Target: a mean nearest-neighbour distance of 2.8635 Å, tolerance 0.0400 Å, among 14 crystals of space group I4_1md. The calculations use PET-OMAD-S in UPET and treat one candidate at a time. The mean atomic mass of each candidate, known beforehand, appears below.

```
candidate  mean atomic mass (u)
NbNO                       41.0
WGeO4                      53.4
NbN                        53.5
BaInP                      94.4
BaPdTe                    123.8
TiAlGa                     48.2
NbP                        61.9
NbAs                       83.9
TiSnO4                     38.4
HfSiO4                     45.1
MoP                        63.5
SnSiO4                     35.1
LaAlSi                     64.7
CaPdTe                     91.4
```

Earlier results on crystals of space group I4_1md guide the selection. Where the mean atomic mass is higher, the mean nearest-neighbour distance is mostly larger as well.

The first candidate is TiAlGa, with a mean nearest-neighbour distance of 2.6722 Å.

The result stays under the target. The next candidate, MoP, has a higher mean atomic mass (63.5 u) and gives 2.4385 Å.

For MoP, the value moves the wrong way. The mean atomic mass alone does not settle the outcome. Since the value is too low, we choose CaPdTe, whose mean atomic mass is higher at 91.4 u. Its result is 2.7978 Å.

By a straight line through the last two results, the target lies near a mean atomic mass of 96.5 u. Closest among those left is BaInP with 94.4 u, and it gives 2.8906 Å.

This crystal meets the target of 2.8635 Å. The search ends after four runs.